For ZnS (R3m), we look for the strain along [0001] under uniaxial stress that brings the mean nearest-neighbour distance to 2.313 Å, to within 0.001 Å, using PBEsol calculations in VASP. Runs can be done only at -1, -0.5, 0, +0.5 and +1 %, and at no other settings.

The first run, at 0 %, gives 2.320 Å.

So far the result is too high, and stretching a crystal usually moves its atoms apart. That points to -1 %, and the run there gives 2.313 Å.

That is within tolerance of the target, so the search stops here after two runs.